Which of 12 crystals that contain indium has a band gap of 0.60 eV, within 0.07 eV? To answer this, WC calculations in Quantum ESPRESSO were run for one candidate at a time. The geometries came from an earlier relaxation with PBEsol.

The mean atomic mass of each candidate was already known and is listed below.

```
candidate   structure  mean atomic mass (u)
YScInN3          Imm2                  48.5
AlGa3In2N6       P31m                  45.8
In2SbAs         P-4m2                 106.6
GaInAsP            Cm                  72.6
InSb         wurtzite                 118.3
NaInS2           R-3m                  50.5
ScAl2InO6          R3                  31.0
Sc2InN3         I-4m2                  41.1
InCuPt2        P4/mmm                 142.1
BaInBi         I4_1md                 153.7
YGaIn4N6        P-3m1                  58.5
In2Ni3S2         R-3m                  67.1
```

Earlier data on crystals that contain indium linked a higher mean atomic mass with a smaller band gap in most cases. This relation, limited to crystals that contain indium, directed the search.

The search began with NaInS2, which gave 1.79 eV. Too high. A higher mean atomic mass was sought, and In2SbAs, at 106.6 u, gave 0.00 eV. Since the value fell short of the target, GaInAsP was chosen for its lower mean atomic mass of 72.6 u. Its result was 0.27 eV. The result lay below the target. The next candidate, YGaIn4N6, had a lower mean atomic mass (58.5 u) and gave 0.56 eV. The match was found here, after four runs.